Exercise: the band gap of SrPtTeO6 (P312) as a function of the biaxial strain in the (0001) plane

Problem: at which biaxial strain in the (0001) plane does the band gap of SrPtTeO6 (P312) reach 4.42 eV, within 0.03 eV? We answer this with HSE06 calculations in VASP. The crystal structures used here had previously been relaxed with r2SCAN. Calculations are available only at the following settings: -4.5, -3, -1.5 and 0 %.

We begin at 0 % and obtain 4.05 eV. Here the first result is too low, and it came from an extreme setting. That leaves settings on one side only. Taking -1.5 % next, we obtain 4.24 eV. From a linear estimate based on the last two results, the target lies near -2.9 %. At -3 %, the closest setting, the result is 4.41 eV. Here the result meets the target within the tolerance, and the search is complete after three runs.